The question is which biaxial strain in the (001) plane brings the density of ZrTiSn2S8 (C2/m) to 4.12 g/cm³, within 0.01 g/cm³. Calculations with PBEsol in GPAW 26.7.0 answer it. The available settings are -3.6, -2.4, -1.2 and 0 %. No others can be run.

Starting at 0 % yields 3.97 g/cm³. So far the result is too low. Since stretching a crystal usually lowers its density, the next setting is -2.4 %. It gave 4.12 g/cm³. This is within the tolerance. The search ends.